## H2C7S6 (P-1): the biaxial strain in the (001) plane that gives a chosen band gap

The band gap of H2C7S6 (P-1) should reach 0.865 eV within 0.002 eV. The biaxial strain in the (001) plane is varied to find the point. Method: LDA, program: SIESTA. Structures come from an earlier relaxation with r2SCAN+D3(BJ). Calculations can be done for -3, -2, -1 and 0 % and for no other settings.

At 0 %, the first calculation gives 0.872 eV.

An extreme setting was used for the first run. The value it gave was too high. The search can only move one way from there. -1 % came next. It gave 0.866 eV. This is within the tolerance. The search ends here.